## A search among crystals of three elements for a given band gap: progress report

We are looking for a crystal among 13 crystals of three elements whose band gap is 4.557 eV, to within 0.200 eV. Each candidate is calculated with PBEsol+D3(BJ) in GPAW, one after the other. The crystal structures were relaxed beforehand with r2SCAN+D3(BJ), a different method from the one used for these values.

The following table lists the mean atomic mass of each candidate, known before the search.

```
candidate          mean atomic mass (u)
SiPCl (Cc)                           32
CdSn5O6 (P4mm)                       67
Bi2Se2O (P4/nmm)                    118
AuO2F6 (P-1)                         38
MgH2O2 (P-3m1)                       12
Al2SeS (P3m1)                        41
H2SO3 (P1)                           14
AlB5N6 (P-62m)                       14
GeAsSe (Pnna)                        76
As3H5O10 (P-1)                       22
SnTeSe (P3m1)                       108
Ga3InSe4 (P2_1/m)                    80
GaN5O14 (I-4)                        18
```

For crystals of three elements, previous results suggest that the mean atomic mass and the band gap tend to move in opposite directions: a higher mean atomic mass mostly means a smaller band gap. The search makes use of this.

We started with AuO2F6, which gives 0.000 eV.

The target lies higher, so we went to a crystal with a lower mean atomic mass: MgH2O2, at 12 u, which gives 4.531 eV.

With this value inside the tolerance, the search is complete and this crystal is the answer.